We ask at which number of layers the band gap of PtS2 (CdI2 type) reaches 0.79 eV within 0.08 eV, and answer this with GLLB-SC calculations in GPAW 26.7.0. We use crystal structures that were previously relaxed with rev-vdW-DF2. We compute this quantity only at 1, 2, 3 and 4 layers.

The first run, at 1 layer, gives 2.82 eV. The search starts at one end of the range, where the value turns out too high. The remaining settings all lie on one side, and the run with 2 layers returns 1.38 eV. Since the step points in the right direction but is too small, the next run is at 4 layers. It yields 0.82 eV. With this value inside the tolerance around the target of 0.79 eV, the search concludes.

The complete set of runs, in the order we ran them, is as follows.

```json
[
  {"layers": 1, "band gap (eV)": 2.82},
  {"layers": 2, "band gap (eV)": 1.38},
  {"layers": 4, "band gap (eV)": 0.82}
]
```